Search for a given ionisation energy among films that contain nitrogen

The question addressed here is which of 14 films that contain nitrogen has an ionisation energy of 7.146 eV, within 0.100 eV. The ionisation energy is calculated for one candidate at a time with LDA in CP2K 2026.2. The calculations rest on crystal structures obtained beforehand by relaxation with PBEsol. For each candidate the band gap is known from prior calculations, as set out below.

```
candidate,crystal structure,film,band gap (eV)
Si2N2O(110),–,"9 Å, N at the surface",3.839
AlGaPN(11-20),P3m1,8.7 Å,0.727
Sc2InN3(110),I4/mmm,9.1 Å,1.126
AlGa4P2N3(11-20),R3m,3.4 Å,2.296
AlGa2N3(11-20),P3m1,7.9 Å,1.705
Ti2N2O(010),Cmc2_1,9.0 Å,2.029
SiGeN2O(100),P2_1,14.4 Å,3.015
AlN(11-20),wurtzite,6.2 Å,2.889
TiSiN2O(010),Cc,8.7 Å,1.724
NaSnN(11-20),P6_3mc,5.0 Å,0.362
Al2In2AsN3(010),Cm,3.5 Å,1.869
ScGaN2(11-20),R-3m,9.3 Å,1.164
Sc3AlN4(010),C2/m,6.2 Å,0.918
YScAlN3(11-20),P3m1,4.8 Å,0.571
```

For films that contain nitrogen, the band gap and the ionisation energy have been found to rise together in most cases, which informs the selection of the next candidate.

The initial candidate, Sc3AlN4(010), gives a value of 3.815 eV. Since the value falls short of the target, the search turns to a crystal with a larger band gap, namely Si2N2O(110) (3.839 eV). The result is 7.167 eV. Accordingly, this is the crystal sought, and no further candidates need to be examined.